Identification of a crystal with a target band gap among crystals of space group P-4m2

Among 9 crystals of space group P-4m2, one is to be found whose band gap equals 1.06 eV within a tolerance of 0.04 eV. The candidates are calculated one after another, with PBE+SOC in GPAW. The calculations were performed on structures previously relaxed with PBEsol.

Values of mean atomic mass, already available for all candidates, are listed here.

| candidate | mean atomic mass (u) |
|---|---|
| NbSnC2 | 59 |
| HfSnS4 | 71 |
| Ga2PN | 46 |
| TaSnC2 | 81 |
| GaAlAs2 | 62 |
| ScNbO4 | 34 |
| GaInAsP | 73 |
| ZrSnC2 | 58 |
| SiSnC2 | 43 |

The selection is guided by earlier results for crystals of space group P-4m2, in which a higher mean atomic mass mostly accompanies a smaller band gap.

The search is begun with HfSnS4, for which 0.00 eV is obtained. The value lies below the target. A candidate with a lower mean atomic mass is therefore needed, and Ga2PN, with 46 u, is calculated, giving 0.00 eV. As the result is too low, ScNbO4 is taken next, its mean atomic mass of 34 u being lower. The calculation gives 1.88 eV. If the last two results are joined by a straight line, the target corresponds to a mean atomic mass of roughly 39 u. Among those not yet calculated, SiSnC2 (43 u) is nearest, and the result is 1.08 eV. The crystal sought has thus been found, after four runs.